For Na2TaNbO6 (R3), the biaxial strain in the (0001) plane giving a volume per atom of 12.4 Å³, within 0.1 Å³, is located through r2SCAN calculations in the unnamed code. The available settings are limited to -3, -1.5, 0, +1.5 and +3 %. No other values can be run.

A first calculation at −1.5 % yields 11.7 Å³. The current value is too low, and stretching a crystal usually gives it more volume. The search therefore moves to +1.5 %. The result there is 12.1 Å³.

A straight line through the last two runs reaches the target near +3.8 %. The nearest available setting, +3 %, gives 12.4 Å³. That meets the target within the tolerance. The search stops here after three runs.